We have 11 films that contain indium and want the one whose band gap is 1.344 eV, within 0.050 eV. Each candidate gets its own LDA calculation in SIESTA, one after another. Here is the mean nearest-neighbour distance for each candidate, taken from earlier calculations:

\begin{tabular}{lrrr}
\hline
candidate & crystal structure & film & mean nearest-neighbour distance (Å) \\
\hline
InN(110) & zinc blende & 5.3 Å & 2.086 \\
AlGaInAs3(100) & – & 8 Å, As at the surface & 2.472 \\
Al2Ga2In2Sb3As3(100) & – & 8 Å, Sb at the surface & 2.511 \\
InP(10-10) & wurtzite & 7.3 Å & 2.490 \\
In2O3(0001) & R-3c & 4.8 Å & 2.029 \\
In3Ag3Au2(0001) & – & 10 Å, In at the surface & 2.880 \\
Li2InPt3(11-20) & – & 8 Å, In at the surface & 2.627 \\
InAs(110) & zinc blende & 6.6 Å & 2.624 \\
In2Cu3(111) & – & 10 Å, In at the surface & 2.500 \\
InCu2Ag(001) & – & 9 Å, In at the surface & 2.545 \\
In2SbN(110) & – & 9 Å, N at the surface & 2.382 \\
\hline
\end{tabular}

We lean on earlier results for films that contain indium here, which show that those with a larger mean nearest-neighbour distance mostly have a smaller band gap.

The first candidate is In2SbN(110), with a band gap of 0.000 eV. The value is too low. The next choice is therefore In2O3(0001), which has a smaller mean nearest-neighbour distance of 2.029 Å, and its result is 1.318 eV. With that result, close to 1.344 eV, this crystal is the one the search was looking for.